Finding the biaxial strain in the (0001) plane that gives ZnO (wurtzite) a chosen mean nearest-neighbour distance

At which biaxial strain in the (0001) plane does the mean nearest-neighbour distance of ZnO (wurtzite) come to 1.981 Å, within 0.002 Å? We answer this with PBEsol calculations in Quantum ESPRESSO 7.5. The search is limited to the settings 0, +1.5, +3 and +4.5 %.

We start at +4.5 %. The result is 2.004 Å. The value so far is too high. We know that stretching a crystal usually moves its atoms apart. The next setting is therefore +1.5 %. It gives 1.980 Å. This matches the target of 1.981 Å within the tolerance. The search ends after two runs.